## Choice of pressure for a target density of NiCu3Ag2Sn2 (R3m)

The density of NiCu3Ag2Sn2 (R3m) should reach 9.45 g/cm³, within 0.02 g/cm³. The pressure needed for this is found by PBE calculations in the unnamed plane-wave code. Results can be obtained for 0, 1.5, 3 and 4.5 GPa, but not for intermediate or other settings.

At 3 GPa, the first run yields 9.32 g/cm³.

The current value is too low, and pressure raises the density. The search therefore moves to 4.5 GPa, which yields 9.44 g/cm³. This lies within the tolerance, and the search is complete.